**Finding the pressure that gives LiF (rock salt) a chosen band gap**

Using HSE06@PBE in GPAW, we look for the pressure that brings the band gap of LiF (rock salt) to 12.238 eV, within 0.100 eV. The crystal structures were relaxed beforehand with r2SCAN, a different method from the one used for these calculations. Keep in mind that the settings are fixed in advance. Only 0, 5, 10 and 20 GPa can be used.

The search begins with a run at 0 GPa, which gives 11.626 eV. The first run was made at an extreme setting, and the result was below the target. This leaves settings on one side only. We therefore try 10 GPa next and obtain 12.684 eV.

If we draw a straight line through the last two results, it meets the target at roughly 5.8 GPa. We use the closest setting, 5 GPa, and obtain 12.184 eV. This meets the tolerance, and the search finishes.